# Pressure required for a given band gap of Zr3HfS8 (P-4m2)

The pressure is sought at which Zr3HfS8 (P-4m2) has a band gap of 0.56 eV, with a tolerance of 0.01 eV. Calculations with PBEsol in VASP 6.6.1 decide the question. Runs can be performed at 0, 1.5, 3 and 6 GPa, and at no other setting.

The first run, at 1.5 GPa, gives 0.71 eV.

This is too high. A single run does not show the direction of change, so a second run is made at 6 GPa, giving 0.56 eV. With this result the target of 0.56 eV is reached within the tolerance, and the search stops.